Finding the pressure that gives GeO2 (rutile) a chosen band gap

The aim here is to find the pressure at which the band gap of GeO2 (rutile) reaches 1.517 eV, to within 0.040 eV. This was done with calculations using PBE+D3 in SIESTA. It should be said that runs could only be carried out at 0, 5, 10 and 15 GPa, and no intermediate settings were considered.

At 0 GPa, the first calculation gives 0.706 eV. The first run used the setting at one end of the available range, and the value it gave was too low. This meant that only the settings on one side of it were left to try, so the next run used 10 GPa, which gave 1.246 eV.

The last two runs, joined by a straight line, point to about 15.0 GPa. At 15 GPa, the closest setting to that, the value is 1.503 eV. This is within the tolerance, so the search ended here.